Finding the strain along [001] under uniaxial stress that gives B2PN (P-4m2) a target mean nearest-neighbour distance

We want to find the strain along [001] under uniaxial stress that brings the mean nearest-neighbour distance of B2PN (P-4m2) to 1.7441 Å, give or take 0.0008 Å, using PBE in ABINIT. Runs can be done at 0, +1.5, +3 and +4.5 %, but not at any setting in between or beyond.

Our starting point is 0 %, which gives 1.7399 Å. The value we have is too low, and we know that stretching a crystal usually moves its atoms apart. That points us to +1.5 %. This run gives 1.7445 Å. This lies within the tolerance, and we stop here after two runs. Exactly 1.7441 Å would correspond to about +1.37 %, interpolating between the runs.